PbTiO3 (cubic perovskite): finding the pressure that gives the wanted density

The task: find the pressure at which PbTiO3 (cubic perovskite) has a density of 8.46 g/cm³, within 0.02 g/cm³. We use PBEsol in ABINIT for each run. Pick from 0, 2.5, 5, 7.5 and 10 GPa. Those are the only settings we can run.

At 10 GPa, the first run gives 8.77 g/cm³.

With the value too high, we look to what we know: pressure raises the density. This points to 5 GPa, which gives 8.58 g/cm³.

A straight line through the last two runs reaches the target at about 1.8 GPa. The nearest available setting is 2.5 GPa. It gives 8.47 g/cm³.

That is within the tolerance, so the search stops here.